The band gap is calculated with optB88-vdW in VASP 6.6.1 for one candidate at a time, until one of 16 crystals of three elements gives 1.322 eV within 0.100 eV. The crystal structures were relaxed with PBEsol before these calculations. The mean atomic mass, already known for each candidate, is listed below.

| candidate | mean atomic mass (u) |
|---|---|
| CoNiPd (P3m1) | 74.7 |
| CrGe2Se3 (Immm) | 72.4 |
| GeSn2N4 (P2_1/m) | 52.3 |
| Ge2SnN4 (Pm) | 45.7 |
| TiSiC2 (R3m) | 25.0 |
| KLiTe (P4/nmm) | 57.9 |
| HfNbSi2 (Immm) | 81.9 |
| Cs4Cr2S5 (Cm) | 72.4 |
| Al4CoCu (I422) | 38.4 |
| Cd4HgTe5 (Imm2) | 128.8 |
| ZrMoP (P-62m) | 72.7 |
| Zr3Si3N8 (P-6) | 33.6 |
| Si2GeO6 (C222) | 25.0 |
| SrRuO3 (cubic perovskite) | 47.3 |
| Lu2CuO4 (I4/mmm) | 68.2 |
| ScAlO3 (Pnma) | 24.0 |

For crystals of three elements, earlier calculations indicate that the band gap is mostly smaller where the mean atomic mass is higher. Candidates are selected with this in mind.

A band gap of 0.000 eV is obtained for Al4CoCu, the first candidate.

Since the value is too low, TiSiC2 is calculated next for its lower mean atomic mass of 25.0 u. The result is 1.302 eV.

This crystal is therefore the one that was sought, and the search ends.